# Finding the pressure at which TiAl (WC type) reaches a target Fermi velocity

At what pressure is the Fermi velocity of TiAl (WC type) 3.114 ×10⁵ m/s, to within 0.010 ×10⁵ m/s? We find out with AM05 calculations in SIESTA 5.4.2. Runs are possible only at 0, 4, 8 and 12 GPa.

Starting at 0 GPa, the calculation returns 2.980 ×10⁵ m/s. The opening run takes an extreme setting. Its value comes out too low, so only the settings on one side stay in play. Next is 4 GPa, which gives 3.046 ×10⁵ m/s.

A straight line through the last two results puts the target at roughly 8.1 GPa. At 8 GPa, the nearest setting available, the value is 3.110 ×10⁵ m/s. With this result inside the tolerance, the search ends. It takes three runs in all.

All runs described above appear here in the order of their execution.

| pressure (GPa) | mean Fermi velocity (×10⁵ m/s) |
|---|---|
| 0 | 2.980 |
| 4 | 3.046 |
| 8 | 3.110 |